The elastic constant C12 of 11 crystals of space group I4_1/amd is calculated one candidate at a time, with SevenNet-l3i5 in SevenNet, until one reaches 40.43 GPa within 6.00 GPa. The mean nearest-neighbour distance of each candidate, known from earlier calculations, is listed below.

| candidate | mean nearest-neighbour distance (Å) |
|---|---|
| YInN2 | 2.32 |
| CeSnO4 | 2.02 |
| BSbO4 | 1.59 |
| V2N | 1.98 |
| YAsO4 | 1.82 |
| LiInS2 | 2.60 |
| YPO4 | 1.69 |
| CeNO4 | 1.59 |
| HfGeO4 | 1.82 |
| ZnCuO2 | 2.13 |
| Cu2SiO4 | 1.74 |

Within crystals of space group I4_1/amd, earlier results show mean nearest-neighbour distance and elastic constant C12 mostly rising together, a larger mean nearest-neighbour distance with a higher elastic constant C12. This guides the search. The first candidate is BSbO4, with an elastic constant C12 of -6.40 GPa. The value lies below the target, so YAsO4 is chosen for its larger mean nearest-neighbour distance, 1.82 Å. It yields 39.97 GPa. That is close enough to the target, and this crystal is the one looked for.